Which of 13 crystals of space group R32 reaches a maximum zone-centre phonon frequency without LO shift of 1346.80 cm⁻¹, within 40.00 cm⁻¹? We answer by computing candidates in turn with PET-OMat-S in UPET 0.3.1. Each candidate is listed with its known mean atomic mass.

```
candidate  mean atomic mass (u)
Zr3Hf2Al                 109.61
LiCrC2O6                  17.90
Ti3Al2Mo3                 60.68
TaW2N3                    98.44
Mn3Fe8Co                  55.88
LiFeC2O6                  18.28
LiPC2O6                   15.79
Fe3Au3O8                  63.32
Nb3P2C                    58.78
HfFe2PbO6                 59.34
Ba6Pd5O15                 61.39
Mg3V2As3                  49.95
Cr3Mo3Pb2                107.28
```

Previous results on crystals of space group R32 indicate that the maximum zone-centre phonon frequency without LO shift is mostly lower where the mean atomic mass is higher. The search relies on this trend.

1. The first candidate is Fe3Au3O8. Its maximum zone-centre phonon frequency without LO shift comes out as 608.36 cm⁻¹.
2. This falls short of the target. The next candidate has a lower mean atomic mass. We choose LiPC2O6, with 15.79 u, which yields 1344.68 cm⁻¹.

This crystal is therefore the one sought, and the search ends.